## Finding a target volume per atom among crystals that contain nickel

The task was to find a crystal with a volume per atom of 13.353 Å³, within 0.200 Å³, among 13 crystals that contain nickel. Calculations used PBE in VASP, one crystal after another.

Each candidate came with a known mean atomic mass, shown below.

| candidate | mean atomic mass (u) |
|---|---|
| Lu5Co4Ni15C6 (P6/mmm) | 69 |
| MgMn3Ni8Sn4 (Pm-3m) | 71 |
| Ga2Ni3Sb2 (C2/m) | 80 |
| FeNi3 (R-3m) | 58 |
| Li2Zn4NiPt (R-3m) | 66 |
| Al3CoNiIr (P3m1) | 65 |
| NiIr3Si4 (R3) | 93 |
| NiAs2Se6 (P-31m) | 76 |
| Na2NiO6 (R-3) | 22 |
| NiCuIr2 (P-6m2) | 127 |
| Y5Fe8Ni2 (I-4) | 67 |
| HoZn4Al4Ni4 (I4/mmm) | 59 |
| Fe3Ni (Cu3Au type) | 57 |

The choice followed earlier results for crystals that contain nickel. In these, the volume per atom was mostly larger where the mean atomic mass was higher.

The first candidate was Ga2Ni3Sb2. Its volume per atom came out as 17.276 Å³. The result was above the target. We chose Fe3Ni, whose mean atomic mass was lower at 57 u. It gave 11.595 Å³. The linear estimate gave a mean atomic mass of about 64 u. Al3CoNiIr, at 65 u, was the nearest candidate left. Its result was 12.656 Å³. The value fell short, so we moved to a higher mean atomic mass. MgMn3Ni8Sn4, at 71 u, gave 14.085 Å³. This was too high. We picked Li2Zn4NiPt, with a lower mean atomic mass of 66 u. The result was 13.486 Å³. That was within the tolerance, so this crystal was the one sought. No more crystals were tried.